### The mean nearest-neighbour distance of crystals that contain strontium and the search for a target value

The question is which of 13 crystals that contain strontium reaches a mean nearest-neighbour distance of 2.7479 Å, to within 0.0300 Å. Each candidate is calculated in turn using PBE in VASP 6.6.1. Below, the table lists the mean atomic mass of each candidate, which is already known.

| candidate | structure | mean atomic mass (u) |
|---|---|---|
| Ba2SrZr3O9 | Pmm2 | 52.0 |
| Sr2FePtO6 | P4/mmm | 52.2 |
| SrCu4TeC | R3m | 68.8 |
| NaSrLaWO6 | F-43m | 52.9 |
| SrCaTiRuO6 | Pmmm | 37.3 |
| Sr2TiSnO6 | C2/m | 43.8 |
| SrCaTi2O6 | I4mm | 31.9 |
| Sr2LaFeO6 | R-3 | 46.6 |
| SrCaDySbO6 | F-43m | 50.8 |
| SrMnPb2 | I4/mmm | 139.2 |
| Sr2ZrSnO6 | Fm-3m | 48.1 |
| Sr2ZrAs4C | C2/m | 72.3 |
| Sr2InSbN4 | C2/m | 58.5 |

Earlier results for crystals that contain strontium show that those with a higher mean atomic mass mostly have a larger mean nearest-neighbour distance. This was used to guide the choice of the next candidate. For the first candidate, SrCu4TeC, the result is 2.3847 Å. The result is below the target, so we choose a crystal with a higher mean atomic mass, namely Sr2ZrAs4C (72.3 u). It gives 2.7314 Å. This crystal is therefore the one the search was looking for.